Finding the share of Ga replaced by In that gives ScAl2Ga3N6 (Cm) the wanted lattice parameter a

I want to know at which share of Ga replaced by In the lattice parameter a of ScAl2Ga3N6 (Cm) comes to 11.69 Å, within 0.03 Å. To find out, I run PBEsol calculations in VASP. The settings at which I am able to carry out runs are 0, 33.3, 66.7 and 100 %.

I begin at 100 %, which gives 12.23 Å.

Since I began at an extreme setting and the value was too high, every remaining candidate lies on one side of it. I therefore move to 66.7 % and obtain 12.07 Å.

Going in the same direction, I try 0 % next, since the last step did not go far enough. It gives 11.68 Å.

This result, 11.68 Å at 0 %, is within the tolerance, so the search ends after three runs.